At which biaxial strain in the (0001) plane does the density of In3AsP2 (P3m1) come to 5.06 g/cm³, within 0.01 g/cm³? This question is addressed by r2SCAN calculations performed with GPAW. The search is restricted to the discrete settings -1.5, -1, -0.5 and 0 %.

A first run is performed at 0 % and gives 5.02 g/cm³. The result to date is too low. It is established that stretching a crystal usually lowers its density, so the search continues with -0.5 %, for which a value of 5.06 g/cm³ is obtained. Agreement with 5.06 g/cm³ is thus achieved within the tolerance, concluding the search after two runs.